Sought: the biaxial strain in the (110) plane that gives ZnO (zinc blende) a density of 5.843 g/cm³ ± 0.010 g/cm³. Method: Tersoff. Program: LAMMPS. Calculations are available only at -4.5, -3, -1.5 and 0 %.

The first run, at 0 %, gives 5.730 g/cm³. It is known that stretching a crystal usually lowers its density. As the value so far is too low, the search continued with -1.5 %. The result was 5.766 g/cm³. A straight line through the last two runs reaches the target at about -4.7 %. The nearest available setting is -4.5 %, which gives 5.862 g/cm³. With the target between the values at -4.5 % and -1.5 %, the next setting is -3 %, giving 5.808 g/cm³. Neither -4.5 % nor -3 % gives a result within the tolerance, although the target 5.843 g/cm³ lies between their results and no setting lies between them. The better of the two is -4.5 %, at 5.862 g/cm³. The linear estimate for the target is about -4.0 %.